### Strain along [11-20] under uniaxial stress and the uniaxial stress of Al4Se3S (P3m1)

Using PBE+D3(BJ) in CP2K, I searched for the strain along [11-20] under uniaxial stress at which Al4Se3S (P3m1) has a uniaxial stress of −0.466 GPa, within 0.090 GPa. The answer has to come from runs at -1, -0.5, +0.5 and +1 %, as I cannot run at any other setting.

At −1 %, the first run gives −0.953 GPa. The current value is too low. From physics, more stretching needs more tensile stress. The next setting is therefore +0.5 %, and there the value is 0.453 GPa. Drawing a straight line through the last two points puts the target at about −0.48 %. At −0.5 %, the closest available setting, the result is −0.468 GPa. With this result the search is finished, after three runs in total.